A search of nitrogen-doped crystals for a target gap between filled and empty levels

The task is to find, among 11 nitrogen-doped crystals, a crystal whose gap between filled and empty levels is 0.444 eV, allowing a deviation of 0.040 eV. We calculate the candidates one after another with PBEsol in VASP.

Earlier calculations have already given the change in volume per atom of every candidate. These values are collected in the following table.

| candidate | crystal structure | defect | change in volume (%) |
|---|---|---|---|
| MgSiO3 | C2/m | N-doped, cell of 30 atoms | 0.700 |
| SiO2 | P4_2/mnm | N-doped, cell of 24 atoms | 0.864 |
| Al2GaInO6 | Cm | N-doped, cell of 30 atoms | 0.530 |
| AlGaO3 | R32 | N-doped, cell of 40 atoms | 0.549 |
| NaLuS2 | R-3m | N-doped, cell of 28 atoms | -2.258 |
| CdHg5SeS5 | P3m1 | N-doped, cell of 36 atoms | -2.414 |
| GaAlP2 | P3m1 | N-doped, cell of 36 atoms | -3.050 |
| ZnCr2O4 | spinel | N-doped, cell of 28 atoms | -0.441 |
| MnP2O6 | P-31m | N-doped, cell of 27 atoms | -2.325 |
| ScAl2GaO6 | Imm2 | N-doped, cell of 40 atoms | 0.892 |
| ZnHgSeS | P3m1 | N-doped, cell of 36 atoms | -3.752 |

Within nitrogen-doped crystals, earlier results show that the gap between filled and empty levels is mostly larger when the change in volume per atom is larger. This observation guides the choice that follows.

A first calculation is made for N-doped ZnCr2O4. The result is 0.000 eV.

We are below the target, so we look for a larger change in volume per atom. The choice falls on N-doped ScAl2GaO6, with 0.892 %, which gives 1.195 eV.

A linear estimate from the last two results suggests a change in volume per atom of roughly 0.054 %. Among those left, N-doped Al2GaInO6 is the nearest, at 0.530 %. Its result is 0.448 eV.

This is the crystal we were looking for, and the search ends here after three runs.